I used r2SCAN+D4 in the unnamed code to find which of 10 crystals with the wurtzite structure reaches a density of 2.841 g/cm³. The tolerance was 0.100 g/cm³, and each run covered one candidate. Each candidate's mean atomic mass is already available. I list them below.

| candidate | mean atomic mass (u) |
|---|---|
| BP | 20.9 |
| MgO | 20.2 |
| InN | 64.4 |
| CdS | 72.2 |
| CdTe | 120.0 |
| AlN | 20.5 |
| GaN | 41.9 |
| AlP | 29.0 |
| GaP | 50.3 |
| InP | 72.9 |

Earlier results tell us something about crystals with the wurtzite structure. When the mean atomic mass is higher, the density is mostly higher too. I relied on that.

I started with GaN, which gives 6.175 g/cm³. Too high, so I picked MgO, whose mean atomic mass is lower at 20.2 u. Its result is 2.861 g/cm³. So this is the crystal that meets 2.841 g/cm³.